Calculations with PBE+D3(BJ) in GPAW 26.7.0 were run on 10 sheets that contain iodine, one at a time, to find one whose energy above the bulk reached 0.187 J/m² within 0.020 J/m².

Known from previous calculations, the mean nearest-neighbour distance of the candidates was as follows.

| candidate | form | mean nearest-neighbour distance (Å) |
|---|---|---|
| PbI2 | single layer | 3.2437 |
| CuI | 4 layers | 2.6070 |
| Ga2Te2ICl | single layer | 2.4770 |
| TiPbI3Cl3 | 2 layers | 2.5955 |
| Fe2AsI | 2 layers | 2.4956 |
| ZnAl2P2I2 | 2 layers | 2.4124 |
| CdI2 | 2 layers | 2.9994 |
| Sb2IBrO2 | single layer | 2.5842 |
| SbAsI6 | 2 layers | 2.8956 |
| RhAsI | 2 layers | 2.5586 |

Previous results for sheets that contain iodine had shown that the energy above the bulk was mostly lower where the mean nearest-neighbour distance was larger. This was used to pick candidates.

The search began with ZnAl2P2I2. Result: 0.346 J/m². To bring the value down toward the target, a larger mean nearest-neighbour distance was tried: CuI, at 2.6070 Å, which gave 0.338 J/m². Since the value was too high, the next candidate needed a larger mean nearest-neighbour distance. SbAsI6, at 2.8956 Å, was run and gave 0.231 J/m². Linear estimate from the last two results: target at a mean nearest-neighbour distance of about 3.0143 Å. Closest remaining candidate was CdI2 (2.9994 Å). Result: 0.228 J/m². Too high, so a crystal with a larger mean nearest-neighbour distance was taken next: PbI2 (mean nearest-neighbour distance 3.2437 Å). It gave 0.198 J/m². That matched the target of 0.187 J/m² within the tolerance, and the search among crystals stopped here.